Calculations with PBEsol, run in the unnamed plane-wave code, are used to find the share of O replaced by S at which AlCuO2 (R-3m) has a density of 4.06 g/cm³ to within 0.08 g/cm³. No settings other than 0, 25, 50, 75 and 100 % are available for calculation.

First run: 4.44 g/cm³ at 50 %. As the value is too high and the direction is not yet known, the next run is at 0 %. It yields 5.14 g/cm³. The straight line through the two most recent runs meets the target at about 77 %. At 75 %, the nearest setting, the result is 4.08 g/cm³. This is within the tolerance, so the search ends.